# A target lattice parameter a among crystals of space group R3 that contain antimony

Using PBE in SIESTA, I calculate the lattice parameter a of one candidate at a time until one of 9 crystals of space group R3 that contain antimony reaches 9.41 Å, within 0.10 Å. As a guide, here is the known mean atomic mass of each candidate.

```
candidate   mean atomic mass (u)
CaTiSb2S6                   52.4
MgTiSb2S6                   50.8
TiCdSb2S6                   59.6
TiZnSb2S6                   54.9
PdPt3BiSb7                 146.1
AlGa5Sb3P3                  69.5
PtBiSb                     175.3
PdPt3Bi7Sb                 189.7
LiTi2SbS6                   41.7
```

Within crystals of space group R3 that contain antimony, the earlier data show that a higher mean atomic mass usually means a larger lattice parameter a. This guides which crystal I look at next.

I start with AlGa5Sb3P3, whose lattice parameter a comes out as 7.21 Å. The value falls short of the target, so I move to PtBiSb, whose mean atomic mass of 175.3 u is higher. The calculation gives 9.52 Å. To bring the value down, I go to a crystal with a lower mean atomic mass: PdPt3BiSb7 (146.1 u). It gives 9.44 Å. This crystal meets the requirement, so no further candidates need to be checked.